Minimum direct gap of C4S3Cl4 (P-1) as a function of pressure

The target is a minimum direct gap of 1.41 eV for C4S3Cl4 (P-1), within 0.01 eV. To find the pressure that gives it, runs with rVV10 in the unnamed code were made. Only the following settings are available for the runs: 0, 1.5, 3 and 4.5 GPa.

The search begins at 0 GPa, which gives 1.57 eV. A value that is too high, from a first run at an extreme setting, leaves settings on one side only. Next in line was 1.5 GPa, which gave 1.48 eV. According to a straight line through the last two runs, about 2.7 GPa should meet the target. The run at 3 GPa, the closest setting, gives 1.41 eV. Since the result falls within the tolerance of the target, the search ends.